Setting the mean nearest-neighbour distance of Ta2As3P (Cm) by adjusting the thickness of a film with (010) faces

This search targets a mean nearest-neighbour distance of 2.4947 Å (within 0.0020 Å) for Ta2As3P (Cm) by varying the thickness of a film with (010) faces. All runs use MACE-MPA-0+D3(BJ) in MACE. I could only run calculations at 5, 6.7, 8.3 and 10 Å, so the answer is restricted to these settings.

At 10 Å, the first calculation yields 2.5278 Å.

I began at an extreme of the setting range and obtained a value above the target. That left settings on one side only, and I continued with 6.7 Å, which yielded 2.5045 Å.

The change was in the right direction yet too small. I move further, to 5 Å, and obtain 2.4960 Å.

This matches the target of 2.4947 Å within the tolerance, so I stopped the search after three runs.

The table below lists all runs described above, in the order in which I performed them.

```
thickness (Å)  mean nearest-neighbour distance (Å)
10                                          2.5278
6.7                                         2.5045
5                                           2.4960
```